Adjusting biaxial strain in the (0001) plane to reach a target minimum optical phonon frequency for HfB2 (P6/mmm)

The question is which biaxial strain in the (0001) plane brings the minimum optical phonon frequency of HfB2 (P6/mmm) to 447.56 cm⁻¹, within 0.60 cm⁻¹. It is answered by PBEsol calculations carried out with VASP. Runs are available at 0, +0.8, +1.6 and +2.4 % and at no intermediate or further settings.

Starting at 0 %, the calculated value is 451.34 cm⁻¹. The first run used a setting at one end of the available range, and the result was too high. Only settings on one side are therefore left, and +1.6 % was run next. It gave 443.85 cm⁻¹. Drawing a straight line through the last two points puts the target near +0.81 %. The run at +0.8 %, the nearest available setting, gives 447.55 cm⁻¹. This is sufficiently close to the target of 447.56 cm⁻¹, so the search ends after three runs.